Among 12 crystals that contain magnesium, one with an elastic constant C44 of 17 GPa is sought. The tolerance is 2 GPa. Candidates are calculated one after the other with PET-OMat-S in UPET.

The table below shows the volume per atom for each candidate. These values come from earlier calculations.

| candidate | structure | volume per atom (Å³) |
|---|---|---|
| RbNdMgHg | F-43m | 33.4 |
| MgGeP2 | I-42d | 22.6 |
| MgPd | CsCl type | 16.2 |
| Mg3Te2Se | P-3m1 | 24.7 |
| MgTa11Si8 | P4/m | 15.9 |
| MgZn3Te2Se2 | P3m1 | 27.6 |
| Mg2HgTe2Se | I-4m2 | 32.5 |
| MgZn3Cd2O6 | P3m1 | 13.8 |
| Mg2Cd4Te3S3 | P3m1 | 30.0 |
| MgHgS2 | P3m1 | 25.0 |
| Mg2SbBr | R-3m | 27.1 |
| LiMgSb | half-Heusler | 21.4 |

Among crystals that contain magnesium, a larger volume per atom mostly goes with a lower elastic constant C44. Earlier results show this. The choice of candidate follows from it.

The opening candidate is LiMgSb, with a result of 30 GPa. Too high. The next pick is Mg3Te2Se, whose volume per atom is larger, at 24.7 Å³. The result is 34 GPa. For Mg3Te2Se, the value went the wrong way. The rule of thumb failed here. The volume per atom alone does not decide. The search continues. To bring the value down, the next candidate is MgZn3Te2Se2, with a larger volume per atom of 27.6 Å³. It gives 15 GPa. This crystal is the one sought. The search ends.